Searching films with (0001) faces for a target work function

Among 8 films with (0001) faces, we search for a work function of 5.420 eV, with a tolerance of 0.060 eV. The work function is calculated for one candidate after another, with PBEsol in VASP. Below is the mean nearest-neighbour distance of each candidate. These numbers are from earlier calculations.

<table>
<tr><th>candidate</th><th>crystal structure</th><th>film</th><th>mean nearest-neighbour distance (Å)</th></tr>
<tr><td>Pt2Sn3(0001)</td><td>P6_3/mmc</td><td>19.5 Å</td><td>2.7196</td></tr>
<tr><td>CdAg3(0001)</td><td>P6_3/mmc</td><td>7.2 Å</td><td>2.8879</td></tr>
<tr><td>Mn3Ge(0001)</td><td>P6_3/mmc</td><td>4.1 Å</td><td>2.3544</td></tr>
<tr><td>Mg(0001)</td><td>R-3m</td><td>5.2 Å</td><td>3.1658</td></tr>
<tr><td>Pd(0001)</td><td>hcp</td><td>9.1 Å</td><td>2.7194</td></tr>
<tr><td>Al2Ag3(0001)</td><td>–</td><td>12 Å, Al at the surface</td><td>2.8155</td></tr>
<tr><td>Rh(0001)</td><td>hcp</td><td>17.5 Å</td><td>2.6431</td></tr>
<tr><td>Mg3Ag(0001)</td><td>P6_3/mmc</td><td>4.9 Å</td><td>2.8851</td></tr>
</table>

For films with (0001) faces, earlier results show that the mean nearest-neighbour distance and the work function mostly move in opposite ways. So a larger mean nearest-neighbour distance points to a smaller work function. I chose candidates with this in mind.

1. We start with CdAg3(0001). The result is 4.556 eV.
2. That value is too low. We move to a smaller mean nearest-neighbour distance and take Pd(0001), whose mean nearest-neighbour distance is 2.7194 Å. The result is 5.387 eV.

It meets the target within the tolerance. The search needed two runs to find this crystal.